At what strain along [0001] under uniaxial stress does the volume per atom of Si2H2O3 (R-3) come to 12.52 Å³, within 0.01 Å³? This is settled by calculations with VASP 6.6.1 using rev-vdW-DF2. It should be kept in mind that the available settings are limited to -1.2, 0, +1.2 and +2.4 %.

The first run, at -1.2 %, gives 12.40 Å³. The result so far was too low, and since stretching a crystal usually gives it more volume, the next run used 0 %, which gave 12.44 Å³. Linear estimation from the two most recent results places the target near +2.4 %. The closest setting on offer is +2.4 %, where the result is 12.59 Å³. A straight line through the last two runs reaches the target at about +1.3 %, and the nearest available setting, +1.2 %, gives 12.52 Å³. As this result falls within the tolerance around the target of 12.52 Å³, the search stopped at this point.